## Matching a wanted longitudinal speed of sound within crystals of space group P3m1

Out of 10 crystals of space group P3m1, we want the one with a longitudinal speed of sound of 4.0 km/s, within 0.1 km/s. Candidates are calculated in turn with PBE, using VASP. Here is the mean atomic mass of every candidate, which we know beforehand.

| candidate | mean atomic mass (u) |
|---|---|
| Si3Sn | 50.7 |
| Al4SbAs2P | 51.3 |
| Al3GaIn2Sb6 | 92.6 |
| Be2Hg2SeS3 | 74.3 |
| GaBP2 | 35.6 |
| Hg3TeSeS | 140.1 |
| ZnHgS2 | 82.5 |
| Zn2BeSeS2 | 47.1 |
| Al2Ga4As3P3 | 54.2 |
| Al2GaAs2N | 47.9 |

The choice follows a trend seen for crystals of space group P3m1. Earlier results show that a higher mean atomic mass mostly comes with a lower longitudinal speed of sound.

The first calculation, for ZnHgS2, gives a longitudinal speed of sound of 3.8 km/s. Too low. We move to a lower mean atomic mass and take Be2Hg2SeS3, with 74.3 u, which gives 4.0 km/s. So this crystal is the one we were looking for.